## Adjusting strain along [100] under uniaxial stress to reach a target uniaxial stress for Be3CdHgSe5 (Imm2)

This section describes a search for the strain along [100] under uniaxial stress at which the calculated uniaxial stress of Be3CdHgSe5 (Imm2) equals -2.169 GPa within 0.200 GPa. All runs used PBE as implemented in the unnamed code. Runs are available at -2.4, -1.2, +1.2 and +2.4 % and at no other settings.

At +2.4 %, the calculated value is 1.802 GPa.

Given that more stretching needs more tensile stress, and that the value found so far is too high, the search continues at -1.2 %. The result there is -0.994 GPa.

The last two values, joined by a straight line, point to about -2.7 %. Since -2.4 % is the closest available setting, it was used next and gives -2.056 GPa.

This meets the target within the tolerance, and the search is therefore complete.